At which strain along [0001] under uniaxial stress does the minimum optical phonon frequency of MgZnO2 (R-3m) reach 166.30 cm⁻¹, within 0.70 cm⁻¹? We answer this with PBE+U+D3(BJ)-ATM calculations in the unnamed plane-wave code. Only the settings -2.25, -1.5, -0.75 and 0 % are available for runs.

The first run, at 0 %, gives 164.67 cm⁻¹. The first result, taken at an end of the range, was too low. That leaves settings on one side only, so we go on with -0.75 %, which yields 168.40 cm⁻¹. The target of 166.30 cm⁻¹ lies between the results for -0.75 % and 0 %, yet both miss the tolerance. We therefore report 0 %, the closer one, with 164.67 cm⁻¹. Drawing a line between the two results, we would reach the target near -0.33 %.